We seek the biaxial strain in the (0001) plane at which GeSiC2 (R3m) has a minimum direct gap of 1.969 eV, to within 0.005 eV. The minimum direct gap is calculated with GFN1-xTB using tblite. Consider only 0, +0.8, +1.6 and +2.4 %, since runs at any other setting are not possible here.

A first calculation at 0 % gives 1.928 eV. At the outermost setting the value is too low. The remaining candidates all lie on one side, and the next is +0.8 %. This run gives 1.967 eV. This lies within the tolerance, and the search ends.